The question here is which pressure brings the lattice parameter a of RuWO5 (I4mm) to 5.1979 Å, within 0.0010 Å. We answer it with PBEsol calculations in Quantum ESPRESSO. Runs are possible at 0, 1.5, 3 and 6 GPa, and at no other settings.

The first run, at 1.5 GPa, gives 5.2018 Å. The value so far is too high. Since pressure usually shortens the lattice parameters, the next setting to try is 3 GPa, which gives 5.1957 Å. The search ends without a match. Settings 1.5 GPa and 3 GPa sit next to each other and bracket the target of 5.1979 Å, but both results miss it by more than the tolerance. Of the two, 3 GPa comes closer, with 5.1957 Å. Drawing a straight line between them puts the target at roughly 2.5 GPa.